At what biaxial strain in the (001) plane does the mean nearest-neighbour distance of Cs2LiLaCl6 (P4/mmm) reach 2.791 Å, within 0.004 Å? Calculations with PET-MAD-S 1.6 in UPET 0.3.1 answer this. The available settings are -3, -2, -1 and 0 %. No others can be computed.

A first calculation at −1 % gives 2.847 Å.

Current value: too high. Because stretching a crystal usually moves its atoms apart, we move to −3 %. Result: 2.792 Å. So −3 % is the answer. It gives 2.792 Å, within tolerance.